**Searching crystals of three elements for a wanted volume per atom**

Goal: a volume per atom of 18.90 Å³, within 0.80 Å³, among 14 crystals of three elements. The volume per atom comes from PBE calculations in VASP, one candidate at a time.

Each candidate's mean atomic mass is already available and appears in the table below.

| candidate | mean atomic mass (u) |
|---|---|
| ZnGeN2 (Pna2_1) | 41.5 |
| Mg3SnO4 (P4/nmm) | 32.0 |
| Ba4YW (P4/mmm) | 137.0 |
| CaInH (Cmmm) | 52.0 |
| Er3RuC (P6_3/mmc) | 123.0 |
| MgReP3 (P4/mmm) | 60.7 |
| LaPSe4 (P-6m2) | 81.0 |
| Be2CdSe3 (P-3m1) | 61.2 |
| Bi2Te2O3 (P-3m1) | 103.0 |
| Be2H3Br (P-4m2) | 16.8 |
| GaInO2 (C2) | 54.1 |
| HfTa4F (F-43m) | 153.5 |
| ScTa3F (P-6m2) | 121.4 |
| HfSi2N2 (P-3m1) | 52.5 |

For crystals of three elements, those whose mean atomic mass is higher have mostly had a volume per atom that is larger as well, according to earlier results. That guides which candidate comes next.

First candidate: CaInH, with a volume per atom of 30.93 Å³. Above target. The next choice is Be2H3Br, with a lower mean atomic mass of 16.8 u, giving 9.28 Å³. A linear estimate from the last two results gives a mean atomic mass of about 32.4 u. The closest remaining candidate is Mg3SnO4 (32.0 u). Its result is 11.70 Å³. The result is below the target. I turn to a crystal with a higher mean atomic mass, ZnGeN2 (41.5 u), which gives 11.74 Å³. Summary after four runs: the search found no crystal. With 18.90 Å³ as the target, the search rule and the results in hand place the wanted mean atomic mass between 41.5 u and 52.0 u, and no remaining candidate has a value there. The closest result was 11.74 Å³, for ZnGeN2.